A search is made among 8 crystals of space group Pnma for a minimum direct gap of 4.61 eV, within 0.20 eV. One candidate at a time is calculated, with LDA in CP2K. The geometries used here come from an earlier relaxation with r2SCAN.

Each candidate's mean atomic mass is known from the start. The values are as follows.

| candidate | mean atomic mass (u) |
|---|---|
| TiO2 | 27 |
| CsClO3 | 43 |
| Cs2Se | 115 |
| ScGaO3 | 33 |
| K2ZrO3 | 36 |
| TlAgSe | 130 |
| CuSbS2 | 62 |
| YCuS2 | 54 |

Previous results for crystals of space group Pnma indicate that a higher mean atomic mass mostly comes with a smaller minimum direct gap. Candidates were chosen with this in mind.

1. First candidate: CsClO3. Result: 5.57 eV.
2. The result is too high, so a crystal with a higher mean atomic mass is taken next: CuSbS2, with 62 u. It gives 0.65 eV.
3. A straight line through the last two results puts the target at a mean atomic mass of about 47 u. Of those left, YCuS2 comes nearest (54 u) and gives 1.14 eV.

Between 43 u and 54 u is where the mean atomic mass of the wanted crystal is expected to lie, according to the results obtained and the rule followed. No untried candidate is found there, so the search is ended without a match. Of the crystals computed, CsClO3 came closest, at 5.57 eV. In total, three runs were made.